This entry seeks the pressure at which K2Te (antifluorite) has a lattice parameter a of 7.676 Å. A deviation of 0.020 Å is accepted. The runs use r2SCAN in GPAW. Runs are available only at the following settings: 0, 1, 2 and 4 GPa.

A first calculation at 1 GPa yields 7.991 Å. The result up to now is too high. The relevant fact is that pressure usually shortens the lattice parameters. This points toward 2 GPa. At 2 GPa the value is 7.866 Å. A straight line through the last two runs reaches the target at about 3.5 GPa. The nearest available setting is 4 GPa. It gives 7.673 Å. The result matches the target of 7.676 Å within the tolerance. The search stops after three runs.